We looked for the biaxial strain in the (0001) plane that brings the mean nearest-neighbour distance of Ti3VC2N2 (R3m) to 2.055 Å (tolerance 0.002 Å), calculating with PBEsol in VASP 6.6.1. We can carry out calculations at -4.5, -3, -1.5 and 0 %, and at no other settings.

The run at -3 % comes out at 2.067 Å. The value so far is too high. Since stretching a crystal usually moves its atoms apart, the next run uses -4.5 %, which gives 2.055 Å. That meets the tolerance, and the search finishes after two runs.